The in-plane stress of Fe2Ni (CdI2 type) should come to 6.014 GPa, within 0.700 GPa. The biaxial strain in the (0001) plane that achieves this is sought with PBE in VASP 6.6.1. Runs are possible only at -2, -1, +1 and +2 %.

Starting at −2 % yields −8.257 GPa. So far the result is too low, and more stretching needs more tensile stress. That points to +1 %, which gives 2.920 GPa. Drawing a straight line through the last two results puts the target at about +1.8 %. The run at +2 %, the nearest setting, gives 5.539 GPa. Close enough to 6.014 GPa. The search stops after three runs.